At which pressure does the mean nearest-neighbour distance of NaZnCO3F (P-6m2) reach 1.6238 Å, within 0.0020 Å? This is answered with MACE-MPA-0+D3(BJ) calculations in MACE 0.3.16. Calculations can be carried out only at the following settings: 0, 2, 4 and 6 GPa.

The first run, at 4 GPa, gives 1.6285 Å. So far the result is too high, and pressure usually brings the atoms closer together. This points to 6 GPa as the next setting, which yields 1.6202 Å. Since 4 GPa and 6 GPa are adjacent settings whose results enclose the target of 1.6238 Å, no further setting can be tried, and neither result is within the tolerance. The closest value is 1.6202 Å, from 6 GPa. By linear interpolation, the target would be reached at about 5.1 GPa.